Pressure needed for a given lattice parameter c in BaNi2As2 (I4/mmm)

Question: at which pressure does the lattice parameter c of BaNi2As2 (I4/mmm) reach 11.083 Å, within 0.030 Å? Calculations with PET-OMat-S in UPET answer it. Runs are possible only at the following settings: 0, 1.5, 3 and 6 GPa.

The first run, at 3 GPa, gives 11.407 Å. The result so far is too high. As pressure usually shortens the lattice parameters, the search moves to 6 GPa, which yields 11.064 Å. The result is close enough to 11.083 Å, and the search is complete after two runs. Interpolating between the runs gives about 5.83 GPa for exactly 11.083 Å.